# Finding the share of Ca replaced by Cd that gives CaF2 (fluorite) the wanted density

For CaF2 (fluorite), we look for the share of Ca replaced by Cd at which the density comes to 4.74 g/cm³, allowing 0.20 g/cm³ either way. We use HSE06 in VASP for each calculation. One practical point before we go on: calculations can be done only at 0, 25, 50, 75 and 100 %.

Our first run is at 100 %. It gives 6.23 g/cm³. Here is what we know so far: the first run used the end of the range, and its value is too high. The remaining settings all lie on one side of it. Trying 75 % next, we get 5.45 g/cm³. If we draw a straight line through the last two results, it hits the target at about 52 %. We run the nearest available setting, 50 %, and get 4.67 g/cm³. Good, that lies within the tolerance of the target value. The search ends here.